The density of MgTiCo6C2 (P4/mmm) should come to 6.986 g/cm³ (tolerance 0.007 g/cm³). The strain along [100] under uniaxial stress is varied, and each setting is calculated with MACE-MPA-0 in MACE. Runs can be done only at -2, -1, 0, +1 and +2 %.

At +1 % the result is 7.021 g/cm³. Stretching a crystal usually lowers its density. With the value too high, that points to +2 % as the next setting. Result: 6.984 g/cm³. Target reached, and the search ends after two runs. Interpolation between the runs puts exactly 6.986 g/cm³ at about +1.95 %.